### Screening of films that contain manganese for a prescribed work function

This search determines which of 15 films that contain manganese reaches a work function of 5.97 eV within 0.09 eV. The work function is obtained with PBE in Quantum ESPRESSO 7.5, for one candidate per run. The mean nearest-neighbour distance of each candidate, known from earlier calculations, is listed below.

```
candidate,crystal structure,film,mean nearest-neighbour distance (Å)
ScMnAu4(010),C2/m,7.2 Å,2.7374
BaMn2As2(101),I4/mmm,3.7 Å,2.5488
MnCoSb(110),half-Heusler,4.1 Å,2.3504
MnAlGe(100),P4/nmm,3.9 Å,2.5551
MnCoPd2(110),Pmmm,6.7 Å,2.6111
VMnO4(100),Cmmm,12.7 Å,1.8409
NbMnO4(100),I-4m2,5.9 Å,1.8693
Mn3Zn2Al(110),P4/mmm,5.8 Å,2.6068
NbMnP2(10-10),P-3m1,8.6 Å,2.3868
VMnN2(11-20),R-3m,7.2 Å,1.9560
MnO2(100),rutile,8.9 Å,1.8512
MnZn3(111),Cu3Au type,4.4 Å,2.5980
MnCoGe(11-20),P6_3/mmc,4.1 Å,2.4763
MnAl2Cu(110),P4/mmm,4.0 Å,2.5429
MnNiAs(110),half-Heusler,6.0 Å,2.4019
```

In earlier results for films that contain manganese, crystals with a larger mean nearest-neighbour distance mostly had a smaller work function, and this is used to direct the search. Starting with VMnN2(11-20), the calculation yields a work function of 4.14 eV. Below target. Selecting a smaller mean nearest-neighbour distance: MnO2(100), mean nearest-neighbour distance 1.8512 Å, result 6.84 eV. Linear estimate: target at mean nearest-neighbour distance ≈ 1.8850 Å. Nearest remaining candidate: NbMnO4(100), mean nearest-neighbour distance 1.8693 Å. Result: 5.91 eV. This crystal meets the criterion, which concludes the search.